# Which shear strain between [11-20] and [1-100] gives SnS2 (CdI2 type) the desired band gap

We ask at which shear strain between [11-20] and [1-100] the band gap of SnS2 (CdI2 type) reaches 1.846 eV, within 0.010 eV. G0W0@PBE calculations in ABINIT 10.8.3 answer this. We used structures relaxed with PBE+D3(BJ). Calculations are available only at 0, +1.5, +3 and +4.5 %.

At 0 %, the result is 2.065 eV. The search began at an end of the available settings. That result exceeds the target. The next candidate is +3 %, on the only side left. It yields 1.927 eV. A linear estimate from the last two runs gives about +4.8 %. We run at +4.5 %, the closest setting, and obtain 1.849 eV. This value is close enough to 1.846 eV. The search is complete after three runs.